We want to find, among 11 crystals of three elements, one with a heat capacity at 300 K of 26.2 J/(K·mol of atoms) (within 0.2 J/(K·mol of atoms)). Each candidate is calculated in turn using PBEsol in Quantum ESPRESSO. The volume per atom values below come from earlier calculations, one for each candidate.

| candidate | volume per atom (Å³) |
|---|---|
| ZrTi3N4 (Pm-3m) | 10.034 |
| GaAl3As4 (P-4m2) | 22.870 |
| LaRu2Si2 (I4/mmm) | 17.361 |
| ScTi3Ru4 (Im-3m) | 14.506 |
| Sc2GaN3 (I4/mmm) | 10.665 |
| LaAlGe (I4_1md) | 22.805 |
| Sc2Si2O7 (C2/m) | 11.463 |
| NaLiS (half-Heusler) | 19.427 |
| Ti2CN (P4/mmm) | 9.572 |
| Al2GaN3 (I4/mmm) | 8.666 |
| Na4IBr3 (Pm-3m) | 28.013 |

Earlier results show that, for crystals of three elements, those with a larger volume per atom mostly have a higher heat capacity at 300 K. The choice of candidates follows this.

Starting with GaAl3As4, the calculated heat capacity at 300 K is 22.4 J/(K·mol of atoms).

The value is below the target. A crystal with a larger volume per atom is needed, so I took Na4IBr3 (volume per atom of 28.013 Å³), and it gives 26.1 J/(K·mol of atoms).

With this result the crystal counts as a match for 26.2 J/(K·mol of atoms), and no further candidates need to be checked.